The aim is to identify, among 9 crystals of four elements, a crystal with a net spin moment per atom of 1.820 μB within 0.060 μB, calculating the net spin moment per atom of one candidate after another with r2SCAN+rVV10 in VASP. The geometries are taken from an earlier relaxation carried out with LDA.

The following table gives, for each candidate, the density of states near the Fermi level obtained in earlier calculations.

| candidate | structure | DOS within 0.2 eV of the Fermi level (states/eV per atom) |
|---|---|---|
| TiMnPb2O6 | P4/mmm | 0.092 |
| CaVPbO4 | I4mm | 0.228 |
| BaCaVO4 | I4mm | 0.331 |
| Fe3CoNiPd | Amm2 | 0.737 |
| MnFeCo3Pt3 | Pmmm | 0.729 |
| SrCaVO4 | I4mm | 0.268 |
| Hf2NbCr2N5 | R3m | 0.290 |
| MnFeCo3Pd3 | Pmmm | 0.634 |
| MnFeCo3Ni3 | Pmmm | 0.705 |

For crystals of four elements, earlier calculations indicate that where the density of states near the Fermi level is higher, the net spin moment per atom is mostly larger as well. This trend steers the search.

First to be calculated is MnFeCo3Pt3, which comes out at 1.608 μB.

To bring the result up, a crystal with a higher density of states near the Fermi level is needed, and Fe3CoNiPd, with a density of states near the Fermi level of 0.737 states/eV per atom, gives 1.834 μB.

With this the result falls inside the tolerance, which identifies the crystal that was looked for.